### Matching a desired density among crystals of three elements

The task is to pick out, among 9 crystals of three elements, one with a density of 4.7 g/cm³, within 0.2 g/cm³. Each candidate is calculated in turn with LDA+U in VASP 6.6.1.

For every candidate, the mean atomic mass is known in advance and given in the following table.

| candidate | structure | mean atomic mass (u) |
|---|---|---|
| TiWO5 | I4mm | 45 |
| ZrTi3O8 | C222 | 30 |
| AlCuS2 | R-3m | 39 |
| CrNiF4 | Cmmm | 31 |
| GaCuS2 | R-3m | 49 |
| SrMnO3 | P6_3/mmc | 38 |
| PbTiO3 | cubic perovskite | 61 |
| YPtBi | half-Heusler | 164 |
| BaTiO3 | cubic perovskite | 47 |

Earlier results for crystals of three elements offer a useful guide: among them, a higher mean atomic mass mostly goes with a higher density. That pattern shapes the choice of which candidate to try. For PbTiO3, the first crystal tried, the result is 8.4 g/cm³. The value lies above the target. A lower mean atomic mass is needed, and ZrTi3O8, with 30 u, gives 4.2 g/cm³. Joining the last two results with a straight line points to a mean atomic mass of about 34 u. Among those still untried, CrNiF4 (31 u) is nearest, and its result is 4.6 g/cm³. With that, the target of 4.7 g/cm³ is met within the tolerance, and the search has found its crystal after three runs.